Here we search for one setting. What uniaxial strain along z brings the volume per atom of CsSnI3 (cubic perovskite) to 45.14 Å³? We accept any result within 0.07 Å³. The runs use the unnamed code with LDA. Our choice is limited to 0, +0.6, +1.2, +1.8, +2.4 and +3 %. Any other setting is outside what we can compute.

We start at +1.2 %. The result is 44.39 Å³. We are too low at the moment. Recall that stretching a crystal usually gives it more volume. This points us to +2.4 %, which gives 44.92 Å³. A linear estimate from the last two runs puts the target near +2.90 %. We take the closest setting we have, +3 %. The result is 45.18 Å³. That is within the tolerance, so the search ends.